The pressure at which Sr (fcc) reaches a given lattice parameter a

This part of the data set asks at which pressure the lattice parameter a of Sr (fcc) reaches 5.85 Å, within 0.01 Å. The answer comes from calculations with PBEsol in VASP. The data set contains runs for 0, 0.5, 1 and 1.5 GPa, and for no other settings.

The first run, at 1.5 GPa, gives 5.73 Å.

At this point the value is too low. The search continues on the side given by the fact that pressure usually shortens the lattice parameters, which leads to 1 GPa and a result of 5.79 Å.

The last two runs define a straight line that meets the target at about 0.50 GPa. The nearest setting available is 0.5 GPa, where the calculation gives 5.85 Å.

The result is within the tolerance, so the search stops here.